Which strain along [001] under uniaxial stress gives GaP (zinc blende) a volume per atom of 20.10 Å³, within 0.01 Å³? Each run is an r2SCAN+D3(BJ)-ATM calculation in the unnamed code. Only the settings -1.6, -0.8, 0, +0.8 and +1.6 % are open for runs.

Initial setting 0 % gives 20.04 Å³. Current value: too low. It is known that stretching a crystal usually gives it more volume. This points to +1.6 % as the next setting, and it gives 20.17 Å³. The last two points put the target near +0.74 % on a straight line. Run at +0.8 %, the nearest available, gives 20.10 Å³. That lies close enough to the target of 20.10 Å³, and the search stops here after three runs.